The strain along [110] under uniaxial stress at which PbS (rock salt) reaches a given density

The target is a density of 7.557 g/cm³ for PbS (rock salt), within 0.006 g/cm³. The setting to vary is the strain along [110] under uniaxial stress. Each run uses r2SCAN+rVV10 in VASP. We can run the calculation at -1.5, 0, +1.5 and +3 % only.

We begin at +1.5 % and get 7.520 g/cm³. The current value is too low. Physics tells us that stretching a crystal usually lowers its density. This points to -1.5 %, which gives 7.601 g/cm³. The last two runs give a straight line. It reaches the target at about +0.1 %. We run at 0 %, the nearest setting, and get 7.560 g/cm³. The search ends here. At 0 %, the value is 7.560 g/cm³, within the tolerance.